Here is how I looked for the biaxial strain in the (001) plane that brings the volume per atom of In5As3N2 (C2) to 23.22 Å³, within 0.02 Å³. All runs used LAK in VASP. For the setting itself, the options are limited to -1.5, -1, -0.5 and 0 %.

I started at 0 %, which gave 23.47 Å³.

With the current value too high, and given that stretching a crystal usually gives it more volume, the sensible next step was -0.5 %. It produced 23.34 Å³.

From a linear estimate through the last two runs, the target should be at about -0.96 %. At -1 %, the nearest available setting, the result was 23.21 Å³.

That was close enough, so the search ended after three runs.

For reference, here are all of these runs in a table, in the order they were done.

```json
[
  {"strain (%)": 0, "volume per atom (Å³)": 23.47},
  {"strain (%)": -0.5, "volume per atom (Å³)": 23.34},
  {"strain (%)": -1, "volume per atom (Å³)": 23.21}
]
```